**The biaxial strain in the (001) plane at which Si5GeSnC5 (Pm) reaches a target mean nearest-neighbour distance**

The aim is to find the biaxial strain in the (001) plane at which the mean nearest-neighbour distance of Si5GeSnC5 (Pm) reaches 1.9406 Å, to within 0.0010 Å. The mean nearest-neighbour distance is calculated with PBE+D3(BJ) in CP2K. Calculations are available only at the following settings: -2, -1, 0, +1 and +2 %.

Starting at 0 %, the result is 1.9532 Å.

Because stretching a crystal usually moves its atoms apart, a value that is too high points the search towards -2 %, where the result is 1.9412 Å. As this falls within the tolerance, the search is complete.